Among 9 crystals that contain manganese, one with a Debye temperature of 216 K, within 9 K, is sought. Calculations use SevenNet-l3i5 in SevenNet 0.13.0, for one candidate at a time.

Earlier calculations give the volume per atom of each candidate. The table lists these values.

```
candidate           volume per atom (Å³)
HfMnO3 (R3c)                        12.3
MnCoPd3Pt3 (P-4m2)                  14.9
Mn3Ni7PdPt (Pmmm)                   12.2
Mn5B2 (C2/c)                         9.4
MnCrAs2 (P-3m1)                     16.3
MnNi (CsCl type)                    12.4
Mn3BeSe4 (P-43m)                    23.9
MnFe2Ni2Pd (Cm)                     12.5
MnSe (zinc blende)                  26.2
```

Among crystals that contain manganese, earlier results link a larger volume per atom to a lower Debye temperature in most cases. This guides the search.

The search begins with Mn5B2, which gives a Debye temperature of 503 K. Since the result is too high, Mn3BeSe4 comes next. Its volume per atom of 23.9 Å³ is larger. The calculation gives 217 K. The crystal matches the target within the tolerance. The search ends.